Among 16 crystals that contain lanthanum, one with a density of 6.641 g/cm³ (tolerance 0.100 g/cm³) is sought. The density is calculated candidate by candidate using PBE in Quantum ESPRESSO.

The table below gives the known mean atomic mass of every candidate.

\begin{tabular}{lrr}
\hline
candidate & structure & mean atomic mass (u) \\
\hline
La2ZnO4 & Cmce & 58.2 \\
LiLaSn2O6 & P4/mmm & 47.9 \\
La2InCu2 & P4/mbm & 103.9 \\
La6SnPb & P4/mmm & 144.9 \\
LaPd5 & P6/mmm & 111.8 \\
LaHfNO2 & Pmma & 72.7 \\
LaFe4Sb12 & Im-3 & 107.3 \\
La4N2O3 & P-6m2 & 70.2 \\
La2O3 & Pnma & 65.2 \\
LaCrPO & P4/nmm & 59.5 \\
LaYNi2S6 & P4/mmm & 53.8 \\
La2CdSi & Amm2 & 104.6 \\
La2InNi2 & P4/mbm & 102.0 \\
LaScO3 & P3m1 & 46.4 \\
La3YN & Pm-3m & 103.9 \\
NaLaSn2O6 & Fm-3m & 49.5 \\
\hline
\end{tabular}

Earlier results for crystals that contain lanthanum show that those with a higher mean atomic mass mostly have a higher density, which guides the choice of candidate.

The search starts with NaLaSn2O6, which gives 6.071 g/cm³.

Since this lies below the target, the next candidate is La2O3, with a higher mean atomic mass of 65.2 u. It gives 6.692 g/cm³.

That matches the target of 6.641 g/cm³, and the search stops after two runs.